## Identification of a crystal with a prescribed minimum direct gap among crystals of two elements

Which of 8 crystals of two elements has a minimum direct gap of 6.3 eV, within 0.2 eV, is examined here with LDA in CP2K, the minimum direct gap being calculated for one candidate at a time. For each candidate, the volume per atom obtained in earlier calculations is given in the table below.

<table>
<tr><th>candidate</th><th>structure</th><th>volume per atom (Å³)</th></tr>
<tr><td>Si3Sn</td><td>R3m</td><td>22.589</td></tr>
<tr><td>In2S3</td><td>P-3m1</td><td>21.724</td></tr>
<tr><td>Bi2Se3</td><td>Pnma</td><td>27.173</td></tr>
<tr><td>SiC</td><td>zinc blende</td><td>10.074</td></tr>
<tr><td>BP</td><td>wurtzite</td><td>11.321</td></tr>
<tr><td>InTe</td><td>R3m</td><td>34.242</td></tr>
<tr><td>CO2</td><td>P3_221</td><td>6.983</td></tr>
<tr><td>Al2O3</td><td>Cmcm</td><td>7.939</td></tr>
</table>

In earlier results for crystals of two elements, crystals with a larger volume per atom were mostly found to have a smaller minimum direct gap, and this was taken into account in choosing the next candidate.

For SiC, the first crystal calculated, the minimum direct gap comes out as 4.6 eV.

The result lies below the target. Accordingly, CO2, whose volume per atom of 6.983 Å³ is smaller, is calculated next and gives 6.4 eV.

The target of 6.3 eV is reached within the tolerance, and the search was completed after two runs with this crystal.